## Effective electron mass as the selection criterion among sheets that contain tellurium

Which of 9 sheets that contain tellurium has an effective electron mass of 0.399 mₑ, within 0.010 mₑ? To answer this, r2SCAN+rVV10 calculations in the unnamed code were run for one candidate at a time.

The band gap of each candidate was known from earlier calculations and is listed below.

| candidate | form | band gap (eV) |
|---|---|---|
| Bi3SbTe5Se | 2 layers | 0.754 |
| MoTe2 | 3 layers | 1.020 |
| Bi2Te3 | 2 layers | 0.877 |
| MoTe4Br | single layer | 1.254 |
| GeBi2Te4 | 2 layers | 0.944 |
| PbBi2Te4 | 2 layers | 0.926 |
| ScInTe3 | single layer | 0.838 |
| BiSbTe3 | 3 layers | 0.606 |
| WTe2 | single layer | 1.178 |

Earlier results for sheets that contain tellurium showed that those with a larger band gap mostly had a larger effective electron mass. This trend guided the choice of candidates. The search began with Bi2Te3, which gave 0.099 mₑ. Below target, so the search moved to a larger band gap: MoTe4Br (1.254 eV) gave 0.466 mₑ. A straight line through the last two results put the target at a band gap of about 1.185 eV. Of the remaining candidates, WTe2 came nearest (1.178 eV) and gave 0.297 mₑ. Search outcome: no match after three runs. Expected band gap of the wanted crystal, from the data and the search rule: 1.178 eV to 1.254 eV. Untried candidates in that range: none. Closest result: MoTe4Br, 0.466 mₑ.